The question here is at which biaxial strain in the (0001) plane the volume per atom of ZnCdO2 (P3m1) comes within 0.01 Å³ of 14.53 Å³. I answered it with SevenNet-0 calculations in SevenNet. My runs can be set up at -1.5, -1, -0.5 and 0 % and nowhere else.

A first calculation at 0 % gives 14.61 Å³. The current value is too high. From physics, stretching a crystal usually gives it more volume. The next setting is therefore −0.5 %, and there the value is 14.53 Å³. With this result the search is finished, after two runs in total.